### Selecting a crystal with a target electron affinity from sheets that contain selenium

To identify a crystal with an electron affinity of 5.569 eV (tolerance 0.060 eV) among 10 sheets that contain selenium, rSCAN calculations were run in GPAW 26.7.0 for one candidate at a time. The geometries used here were taken from earlier relaxations with PBE+D3(BJ). For each candidate, the band gap was already available from earlier calculations and is listed here.

| candidate | form | band gap (eV) |
|---|---|---|
| Cu2WSe2S2 | 2 layers | 1.42 |
| WSe2 | 3 layers | 1.19 |
| Sb2Te2Se | 2 layers | 0.53 |
| ZrSeS | 4 layers | 0.76 |
| ZrHfSe4 | 2 layers | 0.61 |
| MoSeS | 2 layers | 1.32 |
| HfSe2 | turned 180°, Se over a hollow | 0.80 |
| ZrTeSe | 2 layers | 0.50 |
| MoSe2 | single layer | 1.62 |
| ZrHf3Se4S4 | single layer | 0.91 |

For sheets that contain selenium, previous results indicated that a larger band gap was mostly accompanied by a smaller electron affinity. This trend was used to choose the next candidate.

The first candidate was MoSeS, for which the electron affinity came out as 4.736 eV. The value was below the target. A crystal with a smaller band gap, HfSe2 at 0.80 eV, was calculated next and yielded 5.609 eV. This value agreed with the target of 5.569 eV within the tolerance, and the crystal was taken as the one sought.